Which of 12 films with (110) faces that contain iridium has a work function of 3.991 eV within 0.030 eV? To answer this, the work function was calculated candidate by candidate using r2SCAN in the unnamed code. The mean nearest-neighbour distance of each candidate, taken from earlier calculations, is listed below.

```
candidate	crystal structure	film	mean nearest-neighbour distance (Å)
Al2CoIr(110)	Heusler	16.5 Å	2.4872
Sc2PtIr(110)	P4/mmm	6.8 Å	2.7332
Co2Ir7Ru5Si14(110)	–	15 Å, Co at the surface	2.4386
IrSnSe(110)	P2_1/c	8.6 Å	2.4810
TiNbIrRu(110)	–	9 Å, Ir at the surface	2.6254
Al2CuIr(110)	Cmme	10.8 Å	2.5072
IrGeP(110)	Pmn2_1	10.1 Å	2.3271
IrO2(110)	rutile	12.8 Å	1.9511
ZnAlIr4B4(110)	C2/m	11.3 Å	2.1717
Ni2Ir7Ru5Si14(110)	–	15 Å, Ni at the surface	2.4432
IrRuSiGe(110)	P4mm	8.2 Å	2.4997
In2Ir(110)	antifluorite	8.9 Å	2.6972
```

Earlier results for films with (110) faces that contain iridium show that those with a larger mean nearest-neighbour distance mostly have a smaller work function. This trend guided the choice of candidates.

1. Starting with Al2CoIr(110), the work function comes out as 4.975 eV.
2. The result is too high. The next candidate, Sc2PtIr(110), has a larger mean nearest-neighbour distance (2.7332 Å) and gives 3.981 eV.

This crystal meets the criterion, and the search stops here.